**Finding a crystal with a target elastic constant C13 among crystals of space group I-4m2**

The task is to find which of 11 crystals of space group I-4m2 reaches an elastic constant C13 of 67.31 GPa ±4.00 GPa. Candidates are run one by one with PBEsol in VASP.

The mean nearest-neighbour distance of every candidate is already known from previous calculations:

| candidate | mean nearest-neighbour distance (Å) |
|---|---|
| GaIn2Sb3 | 2.75 |
| AlB2PN2 | 1.77 |
| GaB2PN2 | 1.77 |
| YScIn2N4 | 2.26 |
| Cd4HgSe5 | 2.64 |
| ZrHfSiGeO8 | 1.77 |
| MgZn2SeS2 | 2.37 |
| Be4CdSe3S2 | 2.21 |
| InB2PN2 | 1.82 |
| Zn2HgSe2S | 2.43 |
| SrLiGaP2 | 2.60 |

For crystals of space group I-4m2, previous calculations show mean nearest-neighbour distance and elastic constant C13 mostly moving in opposite directions: a larger mean nearest-neighbour distance, a lower elastic constant C13. The choice follows from that.

I started with GaIn2Sb3. Its elastic constant C13 comes out as 34.85 GPa. Too low. A smaller mean nearest-neighbour distance should help, so the next candidate is Zn2HgSe2S, with a mean nearest-neighbour distance of 2.43 Å. It gives 54.77 GPa. Joining the last two results by a straight line, the target falls at a mean nearest-neighbour distance of about 2.23 Å. Next is Be4CdSe3S2, at 2.21 Å: 58.39 GPa. Fell short. Next, InB2PN2, whose mean nearest-neighbour distance is smaller at 1.82 Å, gives 127.95 GPa. Short answer: no hit. If the results so far and the search rule hold, the wanted crystal should have its mean nearest-neighbour distance between 1.82 Å and 2.21 Å, and the untried candidates all lie outside that range. Closest result: Be4CdSe3S2 with 58.39 GPa.